# Target band gap of PtS (P4_2/mmc): determination of the strain along [001] under uniaxial stress

The strain along [001] under uniaxial stress is sought at which PtS (P4_2/mmc) has a band gap of 1.79 eV within 0.01 eV. Each run is an HSE06 calculation in VASP. The structures used here are those relaxed with PBEsol. The accessible settings are limited to -2.25, -1.5, -0.75 and 0 %.

Starting at 0 % gives 1.66 eV. The first run sat at one end of the settings and fell short of the target. Only one side is left to search, so −1.5 % comes next, with 1.74 eV. By a straight line through the last two results, the target lies at about −2.44 %. Run at the nearest setting, −2.25 %: 1.79 eV. The result is within the tolerance, so the search stops here, after three runs.

All runs described above, in order of execution:

\begin{tabular}{lr}
\hline
strain (\%) & band gap (eV) \\
\hline
0 & 1.66 \\
-1.5 & 1.74 \\
-2.25 & 1.79 \\
\hline
\end{tabular}